Choice of pressure for a target lattice parameter c of Zr4As4C (I4/mmm)

We search for the pressure that brings the lattice parameter c of Zr4As4C (I4/mmm) to 21.37 Å, within 0.02 Å, using MACE-MPA-0+D3(BJ) calculations in MACE 0.3.16. Results can be obtained for 0, 1.5, 3 and 6 GPa, but not for intermediate or other settings.

We start at 0 GPa and obtain 21.59 Å. The current value is too high, and pressure usually shortens the lattice parameters. The search therefore moves to 1.5 GPa, which yields 21.38 Å. With the target of 21.37 Å met within tolerance, no further run is needed. The search took two runs.